**Which of the crystals of space group R-3m has the density we want**

Take 12 crystals of space group R-3m. We're looking for a density of 5.20 g/cm³, to within 0.20 g/cm³. We compute one candidate at a time, with PET-OMat-S in UPET.

The table lists the mean atomic mass for each candidate. We have those numbers already.

| candidate | mean atomic mass (u) |
|---|---|
| GeSnO4 | 42.6 |
| Ge5Se4S | 71.1 |
| CoNiGe4 | 68.0 |
| Ni3Ag2P | 70.5 |
| HfNbGe2 | 104.2 |
| CoNiMo2Si2 | 60.9 |
| Ti4CN3 | 30.7 |
| NbSnH4 | 35.9 |
| Li6ZnAg | 26.9 |
| Mg3Cd2O5 | 37.8 |
| YTlSe2 | 112.8 |
| Ge2TeSe | 88.0 |

For crystals of space group R-3m, a higher mean atomic mass mostly goes with a higher density. That is what earlier results show. So it guides our choice.

Start with CoNiMo2Si2. It comes out at 6.90 g/cm³.

Too high. So next we want a lower mean atomic mass. That's NbSnH4, at 35.9 u. It gives 6.54 g/cm³.

That's above the target. We go for a lower mean atomic mass: Li6ZnAg, with 26.9 u. Result: 2.69 g/cm³.

The straight line through the last two results hits the target near 32.8 u in mean atomic mass. Of the crystals left, Ti4CN3 is nearest, with 30.7 u. It comes out at 5.22 g/cm³.

That is within the tolerance of the target. So we have found it, after four runs.